There are 10 crystals of four elements to choose from. The aim is a shear modulus of 51 GPa, within 4 GPa. Candidates are calculated one after the other with MACE-MPA-0+D3(BJ) in MACE 0.3.16. The following table lists the formation energy of the candidates. Each value is taken from earlier calculations.

```
candidate           formation energy (eV/atom)
Ga3InCd2O8 (R-3m)                       -1.799
MnPbI2Cl2 (P2/m)                        -1.084
BiSb6AsSe12 (Pm)                        -0.300
Cs2TaNbO6 (P4/mmm)                      -2.507
ScNbSi2O8 (I-4m2)                       -3.048
BiSbI3Cl3 (P3)                          -0.937
Sc3GaIn2N6 (C2/m)                       -0.990
YGaIn2O6 (R3)                           -2.328
TiSn3Se5S3 (P3m1)                       -0.623
K3Ca2SbO6 (Fddd)                        -2.298
```

Earlier results for crystals of four elements help here. In them, formation energy and shear modulus mostly move in opposite directions. The choice of candidate follows from this.

We start with BiSbI3Cl3. The calculation gives 4 GPa. This result is too low. A crystal with a lower formation energy is tried next. That is Ga3InCd2O8, with a formation energy of -1.799 eV/atom. It gives 49 GPa. The value meets the target of 51 GPa. The search ends with this crystal.